The question addressed here is at which volume per atom the pressure of Ge (diamond) comes to 4.9 GPa, allowing a deviation of 0.2 GPa. Calculations with revPBE, run in VASP, are used to answer it. Runs can be carried out at 21.281, 22.567, 24.528, 25.34, 25.51, 26.491 and 27.473 Å³ and at no other settings.

The search begins at 27.473 Å³, where the result is -4.9 GPa. The value so far was too low, and since a smaller volume means a higher pressure, the search moved to 26.491 Å³, which gave -3.7 GPa. Drawing a straight line through the two most recent results puts the target at about 19.45 Å³. The closest setting that can be used is 21.281 Å³, which gives 5.6 GPa. The results at 21.281 Å³ and 26.491 Å³ bracket the target. The next calculation is therefore done at 25.34 Å³, in between, and yields -2.0 GPa. With the target enclosed by the runs at 21.281 Å³ and 25.34 Å³, the search continues at 24.528 Å³, a setting between them, where the result is -0.1 GPa. From a straight line through the previous two points, the target should lie at about 22.39 Å³. The run at 22.567 Å³, the closest setting available, returns 5.0 GPa. As this lies within the tolerance of the target, the search ended at this point.